Screening crystals that contain tantalum for a target density of states near the Fermi level

Which of these 16 crystals that contain tantalum has a density of states near the Fermi level of 1.599 states/eV per atom, within 0.060 states/eV per atom? The density of states near the Fermi level is calculated with MS2 in VASP 6.6.1, one candidate at a time. For each candidate, the volume per atom is known from earlier calculations:

```
candidate   structure  volume per atom (Å³)
Ta2RuRe       Heusler                15.684
HfTa             Cmmm                19.149
TaMo           P4/nmm                16.472
TiTa3C4         Pm-3m                10.796
TaGe        rock salt                17.424
TaN           WC type                10.688
Ta3Rh           Pm-3n                16.683
TaO         rock salt                11.058
TaRu        CsCl type                15.534
Ta3Ga           Pm-3n                16.866
TaAg3      Cu3Au type                17.235
TaP         rock salt                15.884
TaW2MoN4         Amm2                10.224
TaN         rock salt                10.542
TaAlRu2       Heusler                14.372
Ta3NbC4          Cmmm                11.085
```

As a guide, earlier results show that crystals that contain tantalum with a larger volume per atom mostly have a higher density of states near the Fermi level.

Starting with TiTa3C4, the calculation gives 0.287 states/eV per atom. That is too low, so the next candidate has a larger volume per atom: HfTa, with 19.149 Å³. It gives 1.593 states/eV per atom. This crystal is within the tolerance, and the search is complete.